**Finding the biaxial strain in the (0001) plane at which TiCdN2 (R-3m) reaches a set band gap**

The question is at which biaxial strain in the (0001) plane the band gap of TiCdN2 (R-3m) comes to 0.90 eV, within 0.01 eV. The runs use PBE in GPAW. The crystal structures were relaxed beforehand with PBEsol, a different method. Runs are possible only at -0.8, 0, +0.8 and +1.6 %.

The search starts at 0 %. The result is 0.84 eV.

The value is too low. One run does not show the direction. A second run at -0.8 % gives 0.80 eV.

The value moved away from the target. So the next run goes the other way, to +0.8 %. It gives 0.87 eV.

A straight line through the last two runs reaches the target at about +1.49 %. The nearest available setting is +1.6 %. It gives 0.90 eV.

The target 0.90 eV is met within the tolerance. The search ends here.